Which of 8 crystals of space group Cmmm has a formation energy of −0.6633 eV/atom, within 0.0500 eV/atom? To answer this, we run HSE06 calculations in the unnamed plane-wave code, one candidate at a time. From earlier calculations, I already know the volume per atom of every candidate:

```
candidate  volume per atom (Å³)
AlWSe4                   22.380
InWO4                    11.940
Sb4TeSO4                 17.204
Ta2O5                    13.731
Zr4C3O                   12.653
SrCd2O3                  16.334
Ta2Se5                   28.095
Ta2S5                    24.879
```

The choice follows a trend from earlier results. In crystals of space group Cmmm, the formation energy is mostly higher when the volume per atom is larger. For the first candidate, Ta2Se5, we obtain −0.4289 eV/atom. To bring the result down, we look for a crystal with a smaller volume per atom. Ta2S5, at 24.879 Å³, gives −0.6847 eV/atom. Ta2S5 meets the target with −0.6847 eV/atom, after two runs.